This page tracks a search: what biaxial strain in the (001) plane brings the density of CdCu2GeSe4 (I-42m) to 5.54 g/cm³, to within 0.01 g/cm³? The calculations use PET-OMat-S in UPET. Only -2, -1, 0, +1 and +2 % are available as settings for the runs.

We start at 0 % and get 5.46 g/cm³. With the value too low, we turn to -1 %, because stretching a crystal usually lowers its density. This run gives 5.50 g/cm³. A straight line through the last two points meets the target at roughly -2.0 %. At -2 %, the nearest setting, we get 5.54 g/cm³. That is within the tolerance, so no further runs are needed.